# Screening crystals of four elements for a target formation energy

Among 12 crystals of four elements, we look for one with a formation energy within 0.09 eV/atom of -2.99 eV/atom. Calculations with MACE-MPA-0 in MACE are run for one candidate at a time. The volume per atom of the candidates, from earlier calculations, is as follows.

| candidate | volume per atom (Å³) |
|---|---|
| InSnBrO3 (Pmmm) | 16.6 |
| AgHgAsS3 (Cc) | 23.7 |
| MgZn3Se2S2 (Cmm2) | 22.7 |
| Sr2ZrSnO6 (I4/m) | 14.0 |
| Ba2TaSnO6 (R-3m) | 15.4 |
| Sc3AlIn3N7 (Cm) | 11.7 |
| TiSi2CO8 (C2) | 12.8 |
| RbYMg4As4 (P2/m) | 24.9 |
| MgZn2CdTe4 (P3m1) | 32.8 |
| Be2Cd4Se3S3 (P3m1) | 23.8 |
| Sc2GaInN4 (I-4m2) | 11.5 |
| Mg4TiSiO8 (F-43m) | 10.3 |

Earlier results for crystals of four elements show that those with a larger volume per atom mostly have a higher formation energy. This guides the choice. First, MgZn2CdTe4 is calculated. The result is -0.58 eV/atom. Too high. A smaller volume per atom should help, so the next candidate is InSnBrO3, with a volume per atom of 16.6 Å³. It gives -1.17 eV/atom. Since the value is too high, we choose Mg4TiSiO8, whose volume per atom is smaller, at 10.3 Å³. Its result is -2.95 eV/atom. Its value matches the target of -2.99 eV/atom within the tolerance, and the search stops after three runs.